# Locating a crystal of required ionisation energy among films with (010) faces

A crystal is sought among 15 films with (010) faces whose ionisation energy lies within 0.100 eV of 5.927 eV. The candidates are calculated in turn with LDA, run in GPAW 26.7.0. All calculations used structures previously relaxed with r2SCAN. Earlier calculations give the following values of band gap for the candidates.

\begin{tabular}{lrrr}
\hline
candidate & crystal structure & film & band gap (eV) \\
\hline
AlIn2As3(010) & Imm2 & 6.3 Å & 0.47 \\
Al2Se3(010) & Cc & 10.0 Å & 1.68 \\
Al2Ga2AsP3(010) & Cm & 9.8 Å & 0.91 \\
SnSiO4(010) & Cmmm & 12.9 Å & 1.48 \\
ZrGeO4(010) & P2\_1/c & 9.3 Å & 2.71 \\
TiO2(010) & Pbca & 13.8 Å & 2.24 \\
AlIn2AsP2(010) & Cm & 10.3 Å & 1.02 \\
Ga3In3Sb2As4(010) & Cm & 12.8 Å & 0.48 \\
Ga3AlN4(010) & Cm & 4.7 Å & 1.42 \\
AlGa2B3N6(010) & Cm & 4.3 Å & 0.58 \\
InBiS2(010) & P2\_1/m & 11.1 Å & 0.32 \\
Si4GeSn(010) & Imm2 & 6.0 Å, H-capped & 1.00 \\
Al2InSb3(010) & Imm2 & 13.3 Å & 0.65 \\
AgSbSe(010) & Pnma & 6.4 Å & 0.71 \\
Bi2O3(010) & P2\_1/c & 8.1 Å & 2.44 \\
\hline
\end{tabular}

Earlier results for films with (010) faces show that those with a larger band gap mostly have a higher ionisation energy. This guides the choice of candidates.

The calculation for AgSbSe(010), the first candidate, gives an ionisation energy of 5.152 eV.

The value is too low. Moving to a larger band gap, we calculate Ga3AlN4(010), whose band gap is 1.42 eV, and obtain 5.795 eV.

A linear estimate places the target near a band gap of 1.57 eV. The next candidate is SnSiO4(010) (1.48 eV), the closest of those remaining, with a result of 7.463 eV.

After three runs, the search stops. The guiding rule, applied to the results so far, calls for a band gap between 1.42 eV and 1.48 eV, and no candidate that remains untried has a band gap in that interval. The nearest value was found for Ga3AlN4(010): 5.795 eV.